# Cd8Te5S3 (P3m1): setting the mean nearest-neighbour distance by changing the strain along [0001] under uniaxial stress

The target is a mean nearest-neighbour distance of 2.696 Å for Cd8Te5S3 (P3m1), with a tolerance of 0.001 Å. The strain along [0001] under uniaxial stress is varied, and each setting is calculated with PET-OMat-S in UPET. Only the values -1, 0, +1 and +2 % can be sampled in the calculations.

A first run at 0 % yields 2.700 Å.
The value so far is too high. We know that stretching a crystal usually moves its atoms apart. The next run therefore used -1 %. It gave 2.696 Å.
This is within the tolerance of the target. The search ends here.